Among 14 crystals that contain lanthanum, a crystal with an elastic constant C33 of 324 GPa, within 9 GPa, was sought. Candidates were calculated one after another using MACE-MPA-0 in MACE. The following values of mean nearest-neighbour distance, one per candidate, came from earlier calculations.

```
candidate    structure  mean nearest-neighbour distance (Å)
La2ZnMo3O10      I-4m2                               2.0710
La2AgAu4Sn        R-3m                               3.0833
Cs2NaLaCl6      P4/mmm                               3.0058
LaAlPt2Si       P4/nmm                               2.6607
LaNiBP          P4/nmm                               2.2517
LaSc2BO6           R32                               1.8057
Ca2LaRuO6          R-3                               2.1014
La2Ti2SeO5      P4/mmm                               2.2075
RbLaSn2O6       P4/mmm                               2.2176
La2PO2          I4/mmm                               2.5574
LaYAl2O6        P4/mmm                               2.0360
La2AlGaO6       P4/mmm                               2.0705
LaYH2O2         P4/nmm                               2.3281
KLaHfO4         P4/nmm                               2.1836
```

In earlier results for crystals that contain lanthanum, a lower elastic constant C33 was mostly found where the mean nearest-neighbour distance was larger. This trend guided the search.

LaYH2O2 was calculated first and gave 192 GPa.

Since the last result fell short of the target, LaYAl2O6 was tried next, as its mean nearest-neighbour distance of 2.0360 Å was smaller. It gave 339 GPa.

The last two results, joined by a straight line, suggested a mean nearest-neighbour distance of about 2.0658 Å. The next run was therefore for La2AlGaO6, at 2.0705 Å, and gave 321 GPa.

This crystal was within the tolerance of the target, and the search ended after three runs.